Matching a target elastic constant C12 within crystals with the cubic perovskite structure

This section identifies a crystal among 12 crystals with the cubic perovskite structure whose elastic constant C12 equals 98.6 GPa within 3.0 GPa. Each candidate is calculated in turn with PBE in SIESTA. We list the mean nearest-neighbour distance of all candidates, taken from earlier calculations, in the table below.

| candidate | mean nearest-neighbour distance (Å) |
|---|---|
| KNbO3 | 2.182 |
| CaRuO3 | 2.124 |
| YAlO3 | 2.016 |
| KCoF3 | 2.215 |
| TiInO3 | 2.123 |
| KPdF3 | 2.319 |
| BaTaO3 | 2.232 |
| CaTiO3 | 2.105 |
| SrNbO3 | 2.202 |
| BaRuO3 | 2.194 |
| AgWO3 | 2.134 |
| ZnCuH3 | 1.902 |

The choice of candidates follows a trend seen in earlier results for crystals with the cubic perovskite structure. In these, a larger mean nearest-neighbour distance usually comes with a lower elastic constant C12. YAlO3 comes first, with a calculated elastic constant C12 of 115.0 GPa. The result lies above the target, which points to CaTiO3 with its larger mean nearest-neighbour distance of 2.105 Å. It yields 99.0 GPa. This crystal is therefore the one we look for, and the search ends.